# Selection by band gap from sheets that contain tungsten

Target: band gap of 0.782 eV (tolerance 0.070 eV). Candidates: 10 sheets that contain tungsten. Method: r2SCAN+SOC, the unnamed code, one candidate per run. Earlier calculations give the following mean nearest-neighbour distance for each candidate.

```
candidate  mean nearest-neighbour distance (Å)
WSn3SeS7                                2.4859
WS2                                     2.4088
NbWS4                                   2.4224
WMoSe4                                  2.5300
NbWSe4                                  2.5490
NbWTe4                                  2.7456
WMoTe4                                  2.7263
WO2                                     2.0349
WMoO6                                   1.7668
TaWMoS6                                 2.4142
```

In earlier results for sheets that contain tungsten, mean nearest-neighbour distance and band gap mostly move in opposite directions: a larger mean nearest-neighbour distance means a smaller band gap. This informs which candidate is tried.

Candidate 1: WMoSe4, result 1.387 eV.

Since the value is above the target, NbWTe4 is chosen for its larger mean nearest-neighbour distance (2.7456 Å). Result: 0.000 eV.

A straight line through the last two results puts the target at a mean nearest-neighbour distance of about 2.6240 Å. Of the candidates left, NbWSe4 comes nearest, at 2.5490 Å, and it gives 0.000 eV.

Status: no match. Expected mean nearest-neighbour distance range, from the results so far and the search rule: 2.5300 Å to 2.5490 Å. Untried candidates in that range: none. Closest result: WMoSe4, with 1.387 eV.